The aim is to find the share of Bi replaced by Sb at which the density of AlNi2Bi (Pmn2_1) reaches 8.48 g/cm³, within 0.10 g/cm³. Calculations with LDA in VASP 6.6.1 are used to answer this. Because the runs were restricted to 0, 25, 50, 75 and 100 %, intermediate settings are not considered here.

A first calculation is made at 0 % and gives 9.79 g/cm³. Because the opening run at the extreme end of the range already produced a value above the target, the search could move in one direction only. At 25 % the result was 9.38 g/cm³. The last two runs, joined by a straight line, point to roughly 80 %. Since 75 % is the nearest setting available, it is calculated next and gives 8.42 g/cm³. The result is close enough to the target value of 8.48 g/cm³, so the search ends after three runs.